**Screening point defects in crystals that contain tungsten by change in volume per atom**

We have 14 point defects in crystals that contain tungsten. We want one whose change in volume per atom is −1.488 %, give or take 0.100 %. Candidates are calculated one by one with PET-OMat-S+D3(BJ) in UPET. We start from known values. Earlier calculations give the distance to the site's neighbours listed here for each candidate.

| candidate | crystal structure | defect | mean distance to neighbours (Å) |
|---|---|---|---|
| W2TeS3 | P-3m1 | 25% In | 2.5866 |
| WMo3SeS7 | P3m1 | 11.1% Re | 2.3890 |
| W4Te2Se3S3 | P3m1 | Bi-doped, cell of 36 atoms | 2.8668 |
| W2Mo2TeS7 | P3m1 | As-doped, cell of 36 atoms | 2.5687 |
| W2TeSe3 | Pmn2_1 | 8.33% I | 2.7513 |
| WSnSeS3 | P3m1 | As-doped, −1% biaxial strain in the (0001) plane, cell of 24 atoms | 2.5963 |
| WMo3TeS7 | P3m1 | Sb-doped, cell of 36 atoms | 2.8231 |
| WTeS | P-3m1 | As-doped, −2.25% biaxial strain in the (0001) plane, cell of 24 atoms | 2.5825 |
| WMo3Te4Se4 | P3m1 | I-doped, cell of 36 atoms | 2.7128 |
| W3MoTe4Se4 | Cm | 12.5% Sb | 2.7575 |
| WMo3S8 | Pmm2 | Cr-doped, cell of 24 atoms | 2.3183 |
| W2Mo2SeS7 | Cm | P-doped, cell of 24 atoms | 2.4488 |
| WMo3TeSe7 | Cm | As-doped, cell of 24 atoms | 2.5656 |
| W2SeS3 | Pmm2 | Bi-doped, cell of 24 atoms | 2.8516 |

We use a rule from earlier results for point defects in crystals that contain tungsten. A larger distance to the site's neighbours usually comes with a larger change in volume per atom. This guides the choice.

Our first choice is W2TeSe3 with 8.33% I. The calculation gives 1.826 %.

Too high. The next candidate should have a smaller distance to the site's neighbours. We take P-doped W2Mo2SeS7 (2.4488 Å), which gives −0.307 %.

That is too high. So we pick a crystal with a smaller distance to the site's neighbours: Cr-doped WMo3S8, whose distance to the site's neighbours is 2.3183 Å. It gives −1.457 %.

That is the crystal we wanted. It took three runs.